# Finding the biaxial strain in the (0001) plane that gives ZrHfTiN3 (P3m1) a target mean nearest-neighbour distance

For ZrHfTiN3 (P3m1), find the biaxial strain in the (0001) plane that gives a mean nearest-neighbour distance of 2.207 Å, within 0.001 Å. Method PET-OMat-S, program UPET. Only -0.5, 0, +0.5 and +1 % are available as settings.

Beginning at 0 %: 2.211 Å. The value is too high. Since stretching a crystal usually moves its atoms apart, the next setting is -0.5 %, which gives 2.207 Å. That meets the target of 2.207 Å within tolerance after two runs. Search complete.